Using VASP with PBEsol, runs for SiC (R3m) at different values of pressure are made until the maximum zone-centre phonon frequency without LO shift comes within 4 cm⁻¹ of 964 cm⁻¹. Runs can be done at 0, 5, 10 and 20 GPa only.

Starting point 0 GPa yields 921 cm⁻¹. Undershoot on run one, taken at the limit of the settings. Moving inward to 5 GPa, the value is 943 cm⁻¹. From the last two runs, a linear estimate gives roughly 9.8 GPa. The closest setting that can be run is 10 GPa, and it yields 963 cm⁻¹. This meets the tolerance. Search finished.

For reference, here are the runs above in the sequence they were carried out.

\begin{tabular}{lr}
\hline
pressure (GPa) & max. phonon at Γ, no LO shift (cm⁻¹) \\
\hline
0 & 921 \\
5 & 943 \\
10 & 963 \\
\hline
\end{tabular}